Searching crystals that contain titanium for a wanted formation energy

Among 10 crystals that contain titanium, we look for a formation energy of -0.564 eV/atom. Anything within 0.050 eV/atom will do. The formation energy comes from MACE-MPA-0 calculations in MACE, done for one candidate after another. From earlier calculations, we have the following values of volume per atom.

| candidate | structure | volume per atom (Å³) |
|---|---|---|
| HfTi2V2N5 | R3m | 9.7 |
| Hf2TiTaN4 | P2/m | 10.9 |
| TiCr3Mo4N8 | P3m1 | 9.4 |
| TiTa5Ru6 | P2/m | 15.8 |
| Ti4AlN3 | P6_3/mmc | 11.3 |
| Hf2TiTaSi4 | Pmm2 | 16.5 |
| Ti3Co3SiGe2 | P-62m | 13.5 |
| Ti3WSi4 | Pm | 14.4 |
| TiTaO4 | R-3m | 10.1 |
| Ti6C5 | C2/m | 11.2 |

For crystals that contain titanium, past results show a trend. When the volume per atom is larger, the formation energy is mostly higher as well. We let this guide the search.

Candidate one is Hf2TiTaSi4, with a result of -0.399 eV/atom. Since the value exceeds the target, the next candidate should have a smaller volume per atom. This is TiTa5Ru6, at 15.8 Å³, which yields -0.427 eV/atom. Too high, so the next pick has a smaller volume per atom. That is Ti3WSi4, at 14.4 Å³, and it comes out at -0.602 eV/atom. This crystal meets the target, -0.564 eV/atom, and we stop after three runs.